We have 11 crystals that contain scandium. We want one with an entropy at 298 K of 31.26 J/(K·mol of atoms), give or take 1.00 J/(K·mol of atoms). Each candidate is calculated separately with PBEsol in VASP.

Before we start, let us look at what is known. Earlier calculations provide the mean nearest-neighbour distance of each candidate. The table lists them.

```json
[
  {"candidate": "MgScAu2", "structure": "Heusler", "mean nearest-neighbour distance (Å)": 2.86},
  {"candidate": "ScInN2", "structure": "P4/mmm", "mean nearest-neighbour distance (Å)": 2.28},
  {"candidate": "ScGaAg2", "structure": "Heusler", "mean nearest-neighbour distance (Å)": 2.81},
  {"candidate": "ScIr", "structure": "CsCl type", "mean nearest-neighbour distance (Å)": 2.76},
  {"candidate": "LaScP2", "structure": "P4/mmm", "mean nearest-neighbour distance (Å)": 2.82},
  {"candidate": "ScNi2", "structure": "cubic Laves", "mean nearest-neighbour distance (Å)": 2.55},
  {"candidate": "ScNi2Si2", "structure": "I4/mmm", "mean nearest-neighbour distance (Å)": 2.38},
  {"candidate": "ScAl3N4", "structure": "Cm", "mean nearest-neighbour distance (Å)": 1.91},
  {"candidate": "ScAlGa2N4", "structure": "Cmmm", "mean nearest-neighbour distance (Å)": 2.08},
  {"candidate": "ScNiSb", "structure": "half-Heusler", "mean nearest-neighbour distance (Å)": 2.61},
  {"candidate": "YSc2N3", "structure": "P-3m1", "mean nearest-neighbour distance (Å)": 2.29}
]
```

The mean nearest-neighbour distance is a good guide here. For crystals that contain scandium, earlier results show that a larger mean nearest-neighbour distance mostly means a higher entropy at 298 K. We choose candidates with this in mind.

We start with MgScAu2. The calculation gives 41.42 J/(K·mol of atoms). The target is lower than this. We move to a crystal with a smaller mean nearest-neighbour distance. That is ScNi2, at 2.55 Å. The result is 29.85 J/(K·mol of atoms). A straight line through the last two results puts the target at a mean nearest-neighbour distance of about 2.59 Å. Of the remaining candidates, ScNiSb comes nearest (2.61 Å), and it gives 29.95 J/(K·mol of atoms). This result is too low. So we pick a crystal with a larger mean nearest-neighbour distance. We choose ScIr, whose mean nearest-neighbour distance is 2.76 Å. It gives 31.92 J/(K·mol of atoms). The result for ScIr is 31.92 J/(K·mol of atoms). That lies within the tolerance. The search ends here.